### Searching among crystals of three elements for a target band gap

Among 13 crystals of three elements, we look for a band gap of 0.87 eV, within 0.20 eV, by computing one candidate at a time with WC in GPAW. Before computing these values, we optimize the structures with PBE. The candidates and their known mean atomic mass are as follows.

| candidate | structure | mean atomic mass (u) |
|---|---|---|
| NaNbO3 | cubic perovskite | 33 |
| SrSc2Si2 | P4mm | 47 |
| Ta3AgW4 | Pm | 173 |
| CdCu3S4 | P3m1 | 54 |
| Si3SnO8 | C2 | 28 |
| Zr3GeO8 | Immm | 40 |
| AuPdSn8 | C222 | 125 |
| TaSiC2 | P6_3mc | 58 |
| CaZn3Se4 | Amm2 | 69 |
| Ge2SiN4 | Cc | 33 |
| KMgF3 | cubic perovskite | 24 |
| YAlO3 | R-3c | 33 |
| SrCd2P2 | P-3m1 | 75 |

The choice of candidates follows a trend seen in earlier results for crystals of three elements. In these, a higher mean atomic mass usually comes with a smaller band gap.

We start with Ge2SiN4 and obtain a band gap of 2.25 eV. The value exceeds the target. We therefore choose TaSiC2, whose mean atomic mass is higher at 58 u, and obtain 0.00 eV. A straight line through the last two results puts the target at a mean atomic mass of about 48 u. Of the remaining candidates, SrSc2Si2 comes closest (47 u) and gives 0.34 eV. The result lies below the target, which points to Zr3GeO8 with its lower mean atomic mass of 40 u. It yields 1.97 eV. After four runs, we close the search without a suitable crystal. To meet the target of 0.87 eV, the crystal needs a mean atomic mass between 40 u and 47 u according to the data and the search rule. No remaining candidate falls in this interval, and SrSc2Si2 comes closest at 0.34 eV.